# Which of the films with (11-20) faces has the ionisation energy I was after

The question is which of 12 films with (11-20) faces has an ionisation energy of 5.5 eV, within 0.1 eV. I calculated the ionisation energy one candidate at a time with PBEsol in SIESTA. The structures were relaxed beforehand with PBE, not with the method used for these values. For each candidate, the band gap is known from earlier calculations and is shown below.

| candidate | crystal structure | film | band gap (eV) |
|---|---|---|---|
| Li2TaNbO6(11-20) | R-3 | 7.8 Å | 2.594 |
| ScZnInO4(11-20) | R3m | 5.2 Å | 1.669 |
| CdHgAsI(11-20) | R3m | 6.9 Å | 1.592 |
| AlGaAsN(11-20) | R3m | 3.5 Å | 2.176 |
| CsMgCl3(11-20) | P6_3/mmc | 14.9 Å | 4.884 |
| YAl2InN4(11-20) | P3m1 | 6.8 Å | 1.486 |
| MgScGaO4(11-20) | R3m | 8.3 Å | 3.058 |
| Al2In3As4P(11-20) | R3m | 6.3 Å | 0.512 |
| RbLuSO(11-20) | R3m | 5.5 Å | 2.070 |
| Ge2SnTe2Se(11-20) | P3m1 | 6.3 Å | 0.659 |
| AlGa2As3(11-20) | P3m1 | 6.1 Å | 0.338 |
| HgSnPN(11-20) | P3m1 | 3.9 Å | 1.351 |

In earlier results for films with (11-20) faces, the ones with a larger band gap mostly had a higher ionisation energy, which is what I used here.

The first candidate is AlGa2As3(11-20), and its ionisation energy comes out as 5.1 eV. That is too low. The next candidate has a larger band gap. It is Ge2SnTe2Se(11-20), at 0.659 eV, and it gives 4.9 eV. That result for Ge2SnTe2Se(11-20) goes against the trend, so the band gap alone doesn't decide it. I continued from this point. To bring the value up, CdHgAsI(11-20) is chosen for its larger band gap (1.592 eV). Result: 5.4 eV. So this crystal is the answer, after three runs.